### Adjusting the pressure to reach a set mean nearest-neighbour distance in BaZr2PbO6 (Amm2)

At which pressure does the mean nearest-neighbour distance of BaZr2PbO6 (Amm2) come to 2.1622 Å, within 0.0020 Å? This was determined from r2SCAN calculations performed in VASP 6.6.1. Runs are available at 0, 3, 6, 9 and 12 GPa and at no other settings.

We began at 0 GPa, which yielded 2.1707 Å. The value obtained so far was too high. Since pressure usually brings the atoms closer together, the next run used 3 GPa, which gave 2.1632 Å. The result is within the tolerance, and no further runs were needed. In total the search took two runs.